Which of 8 films that contain nitrogen has an ionisation energy of 4.90 eV, within 0.04 eV? We calculate the ionisation energy with PBE+D3 in GPAW, one candidate after another. For the structures, we rely on a prior relaxation with PBEsol. Earlier calculations give the band gap of each candidate, as the following table lists.

| candidate | crystal structure | film | band gap (eV) |
|---|---|---|---|
| AlN(10-10) | wurtzite | 13.5 Å | 2.8 |
| AlGaPN(010) | Cm | 7.0 Å | 1.0 |
| Si2N2O(110) | Cmc2_1 | 9.4 Å | 3.7 |
| GaInN2(010) | Pmc2_1 | 17.5 Å | 0.5 |
| GaAlN2(100) | Pmn2_1 | 9.4 Å | 2.5 |
| Si3N4(0001) | P6_3/m | 5.8 Å | 2.3 |
| ZnSiN2(11-20) | P3m1 | 9.1 Å | 1.1 |
| MgGeN2(11-20) | P3m1 | 9.6 Å | 0.9 |

Earlier results for films that contain nitrogen show that those with a larger band gap mostly have a higher ionisation energy. This guides the choice of candidates.

1. For the first candidate, GaAlN2(100), the calculation yields 5.87 eV.
2. The result is too high. A smaller band gap points to MgGeN2(11-20), with 0.9 eV, and the calculation gives 4.80 eV.
3. The last two results, joined by a straight line, point to a band gap of about 1.0 eV. Among the candidates left, AlGaPN(010) with 1.0 eV is nearest, and its result is 4.89 eV.

The result matches the target within the tolerance, which identifies this crystal as the one sought.